Adjusting biaxial strain in the (001) plane to reach a chosen density in GaSb (zinc blende)

The density of GaSb (zinc blende) should come to 5.31 g/cm³ (tolerance 0.01 g/cm³). The biaxial strain in the (001) plane is varied, and each setting is calculated with PBE+SOC in VASP. We can set up runs at -2, -1, 0, +1 and +2 % and at no other setting.

Starting at 0 %, the calculation gives 5.29 g/cm³. Current value too low. As stretching a crystal usually lowers its density, -2 % is the setting to try now. It gives 5.42 g/cm³. Results at -2 % and 0 % lie on either side of the target. Next, -1 %: 5.35 g/cm³. Neighbouring settings -1 % and 0 % bracket 5.31 g/cm³, and neither result is within the tolerance. So no setting is found. 0 % comes closest with 5.29 g/cm³. Interpolating linearly gives about -0.3 % for the target.

Each run from the steps above appears here in sequence.

| strain (%) | density (g/cm³) |
|---|---|
| 0 | 5.29 |
| -2 | 5.42 |
| -1 | 5.35 |